### Finding the biaxial strain in the (001) plane that gives HfTiO4 (C2/m) the wanted minimum direct gap

So here's the problem: for HfTiO4 (C2/m), what biaxial strain in the (001) plane gives a minimum direct gap of 3.116 eV, to within 0.008 eV? We'll work it out with PBEsol calculations in GPAW. We can only run the calculation at a fixed set of settings, namely -2.4, -1.2, 0, +1.2 and +2.4 %.

Our first setting is +2.4 %, and it gives 2.963 eV.

So the opening run was at the edge of the range, and it gave too low a value. There is no room to go further out, which means every remaining candidate is on one side. We take +1.2 % next and get 2.975 eV.

That step went the right way, but not far enough, so we go further, to 0 %. It gives 2.993 eV.

We moved in the right direction but fell short, so the next run is further on, at -2.4 %, giving 3.114 eV.

So the result falls within the tolerance, and the search is finished after four runs.

Here are all the runs described above, in the order they were made.

```
strain (%)  minimum direct gap (eV)
2.4                           2.963
1.2                           2.975
0                             2.993
-2.4                          3.114
```